We look for the biaxial strain in the (001) plane that brings the density of Ga5InN6 (Cm) to 6.090 g/cm³, to within 0.020 g/cm³, with PBEsol calculations run in Quantum ESPRESSO. Runs can be done only at 0, +1.5, +3 and +4.5 %.

The run at 0 % comes first and returns 6.316 g/cm³.

So far the result is too high, and stretching a crystal usually lowers its density. The search therefore moves to +1.5 % and obtains 6.206 g/cm³.

The linear estimate from the last two runs is about +3.1 %, so the next run is at +3 %, the closest available setting: 6.098 g/cm³.

The result is close enough to 6.090 g/cm³, and the search ends here.